I searched 9 sheets that contain gallium for one with a minimum direct gap of 1.324 eV, allowing 0.030 eV either way. The minimum direct gap of each candidate came from a separate PBE calculation in SIESTA.

From earlier calculations, the mean nearest-neighbour distance of each candidate is already known:

| candidate | mean nearest-neighbour distance (Å) |
|---|---|
| GaIn3Te4 | 2.78 |
| GaSe | 2.50 |
| GaS | 2.38 |
| GaSBr | 2.49 |
| GaIn3S4 | 2.49 |
| Ga2SeS | 2.45 |
| Ga2TeSe | 2.55 |
| GaInSeS | 2.55 |
| GaTlSeS | 2.58 |

Among sheets that contain gallium, a larger mean nearest-neighbour distance has mostly gone with a smaller minimum direct gap in earlier results. I used that to guide the choice.

1. Starting with GaIn3S4, the calculated minimum direct gap is 1.852 eV.
2. The result is above the target. I therefore moved to a crystal with a larger mean nearest-neighbour distance, namely GaTlSeS (2.58 Å), which gives 0.451 eV.
3. A straight line through the last two results puts the target at a mean nearest-neighbour distance of about 2.52 Å. Of the crystals left, GaSe comes nearest (2.50 Å), and it gives 1.845 eV.
4. That is too high, so the next candidate should have a larger mean nearest-neighbour distance: Ga2TeSe, with a mean nearest-neighbour distance of 2.55 Å. It gives 1.332 eV.

This crystal is the answer, since its result is within the tolerance of the target.